Which of 11 crystals of space group Imm2 that contain nitrogen has a product of resistivity and mean free path of 8.777 ×10⁻¹⁶ Ω m², within 0.300 ×10⁻¹⁶ Ω m²? To answer this, we run PBEsol calculations in the unnamed plane-wave code, one candidate at a time.

From earlier calculations, I already know the volume per atom of every candidate:

```
candidate  volume per atom (Å³)
ZrTiNbN3                  10.56
ZrMo2CN2                  10.83
Ti2VMoN2                  11.68
ZrTiMoN3                  10.30
Ti2RuMoN2                 11.38
VMoN2                      9.14
ZrV2CN2                    9.85
WMoN2                      9.98
Ti2NbMoN2                 12.51
TaMoN2                    10.27
ZrTiVN3                    9.93
```

The choice follows a trend from earlier results. In crystals of space group Imm2 that contain nitrogen, the product of resistivity and mean free path is mostly larger when the volume per atom is larger. The search opens with TaMoN2, which gives 10.893 ×10⁻¹⁶ Ω m². Because the result is too high, we move to a smaller volume per atom and choose ZrV2CN2 (9.85 Å³). Its result is 8.801 ×10⁻¹⁶ Ω m². At 8.801 ×10⁻¹⁶ Ω m², ZrV2CN2 matches the target of 8.777 ×10⁻¹⁶ Ω m² within the tolerance. In all, we make two runs.